Among 13 crystals that contain aluminium, one with a band gap of 2.116 eV, within 0.100 eV, is sought. Each candidate gets its own PBE calculation in GPAW 26.7.0. Before these runs, all structures were relaxed using LDA. Known mean atomic mass of each candidate:

\begin{tabular}{lrr}
\hline
candidate & structure & mean atomic mass (u) \\
\hline
ScAl4InN6 & Cm & 29 \\
Ti4TaNbAl9Mo & Pmmm & 50 \\
Mn2Al2GePb & P4mm & 74 \\
VAlFeCo & F-43m & 48 \\
ScAlN2 & R-3m & 25 \\
AlGa2N3 & P3m1 & 35 \\
ScAl2InN4 & P3m1 & 34 \\
AlIn3O6 & R3 & 47 \\
LaAl2BiO6 & R32 & 50 \\
TiTa5Al2C4 & P3m1 & 88 \\
TaAlGe2O6 & Fm-3m & 45 \\
AlGaSbAs & R3m & 73 \\
AlCoTeSe & P3m1 & 73 \\
\hline
\end{tabular}

Guide for the choice: in earlier results for crystals that contain aluminium, mean atomic mass and band gap mostly move in opposite directions, a higher mean atomic mass with a smaller band gap.

AlIn3O6 is calculated first and gives 2.002 eV. Since the value is too low, TaAlGe2O6 is tried next for its lower mean atomic mass of 45 u. It gives 2.058 eV. That matches the target of 2.116 eV within the tolerance. Search done after two runs.